## Cd2SeS (P4/mmm): setting the uniaxial stress through the choice of strain along [001] under uniaxial stress

Which strain along [001] under uniaxial stress brings the uniaxial stress of Cd2SeS (P4/mmm) to 0.614 GPa, within 0.100 GPa? Calculations with MACE-MPA-0 in MACE 0.3.16 can answer this. The available settings are limited to -1.6, -0.8, +0.8 and +1.6 %, so the answer has to be taken from among these.

At -1.6 %, the calculation gives -1.455 GPa. Because more stretching needs more tensile stress, and the current value is too low, the appropriate next step is -0.8 %. The run there gives -0.708 GPa. Drawing a straight line through the two most recent points puts the target near +0.62 %, so the next run is at +0.8 %, the closest setting available, and it yields 0.658 GPa. This meets the target within the tolerance. The search is complete after three runs.